Choosing among crystals of space group Cm to match a set density

Using PET-MAD-S 1.6 in UPET 0.3.1, we look through 12 crystals of space group Cm one by one for a density of 6.45 g/cm³, within 0.20 g/cm³.

The mean atomic mass of all candidates is already available, as shown in the following table.

\begin{tabular}{lr}
\hline
candidate & mean atomic mass (u) \\
\hline
In2SbP & 95.6 \\
TaNb5Sb6 & 114.7 \\
SiGeSn & 73.1 \\
Ge4Sn3Te6Se & 106.5 \\
HfSnC2 & 80.3 \\
Cu2GeS3 & 49.3 \\
Al6GaSbAs6 & 57.4 \\
Mg10Al3Sn & 31.6 \\
Zn6Cd2SeS7 & 57.5 \\
GaInSbN & 80.1 \\
AlGa3P2N2 & 40.8 \\
Hf2Al3Cu & 83.6 \\
\hline
\end{tabular}

Among crystals of space group Cm, a higher mean atomic mass has mostly gone with a higher density in earlier results. We use this to choose the next candidate.

1. We start with HfSnC2, which gives 8.39 g/cm³.
2. Too high, then, so we look for a lower mean atomic mass and pick Al6GaSbAs6 (57.4 u). The result is 4.00 g/cm³.
3. The last two results, taken on a straight line, reach the target at a mean atomic mass of approximately 70.2 u. The candidate closest to this value is SiGeSn (73.1 u), for which the result is 4.76 g/cm³.
4. The value falls short of the target, which points to a higher mean atomic mass. The next candidate is GaInSbN, with 80.1 u, giving 6.58 g/cm³.

This is the crystal we were looking for, so the search ends here.